At which strain along [010] under uniaxial stress does the volume per atom of CsSnI2Cl (Pmmm) reach 41.513 Å³, within 0.020 Å³? Calculations with PBE+D3(BJ) in SIESTA 5.4.2 answer this. Only the values -1.5, -1, -0.5 and 0 % can be sampled in the calculations.

We start at −1 %. The result is 41.371 Å³. The last value was too low. It is known that stretching a crystal usually gives it more volume. This points to −0.5 % as the next setting. The run gave 41.505 Å³. This result lies close enough to the target of 41.513 Å³. The search stops after two runs.